It is to be determined at which share of Ag replaced by Ni the mean nearest-neighbour distance of Al3Ag2 (P-3m1) reaches 2.440 Å, within 0.009 Å. This is answered by calculations with MACE-MPA-0 in MACE. No setting other than 0, 25, 50, 75 and 100 % can be used in a run.

Starting at 75 %, the first result is 2.485 Å.

As the value exceeds the target and the direction of change is not yet known, a further run at 25 % is carried out. It yields 2.563 Å.

The direction of the last step was incorrect. A run in the opposite direction, at 100 %, gives 2.438 Å.

This result is accepted as within the tolerance, and the search is concluded.

The setting at which exactly 2.440 Å would be reached is estimated at about 98.9 % by interpolating between the runs.

A complete record of the runs is given in the following table, ordered as they were performed.

```
share replaced (%)  mean nearest-neighbour distance (Å)
75                                                2.485
25                                                2.563
100                                               2.438
```